At which pressure does the maximum zone-centre phonon frequency without LO shift of Ir2Si (P6_3/mmc) come to 377 cm⁻¹, within 2 cm⁻¹? We answer this with PBEsol calculations in VASP. Only the following settings can be computed: 0, 5, 10 and 20 GPa.

At 0 GPa, the first run yields 366 cm⁻¹.

An extreme setting was tried first. The value there is too low. Only one direction is left open. Setting 5 GPa is run next. It yields 377 cm⁻¹. This is within the tolerance. The search ends.